The search covers 14 crystals of space group Fm-3m, with the goal of a density of 6.68 g/cm³ to within 0.30 g/cm³. Candidates are calculated one by one with PBE as implemented in VASP. For all candidates, the mean atomic mass is available in advance, as shown below.

```
candidate  mean atomic mass (u)
MoP3                         47
Cu3Ru                        73
MoSi3                        45
Ga7As                        70
Sr2SnB6                      40
Li7S                         10
Pb3O                        159
Sn3C                         92
Sr3B                         68
HfO7                         36
RuB3                         33
NbAl6W                       55
Ca2BeCl6                     34
Fe3Cl                        51
```

Earlier results for crystals of space group Fm-3m show that those with a higher mean atomic mass mostly have a higher density. This guides the choice of candidates.

The search begins with MoSi3, and the calculation gives 5.18 g/cm³. The value falls short of the target. The next choice is Sr3B, which has a higher mean atomic mass of 68 u, and the calculation gives 3.44 g/cm³. Here the rule of thumb fails: Sr3B moves the result away from the target. The mean atomic mass alone cannot predict the outcome, so the search proceeds. Because the last result is too low, the search moves to a crystal with a higher mean atomic mass, namely Sn3C (92 u). The result is 6.93 g/cm³. Since this result is within the tolerance of the target value, the search among the candidates is complete.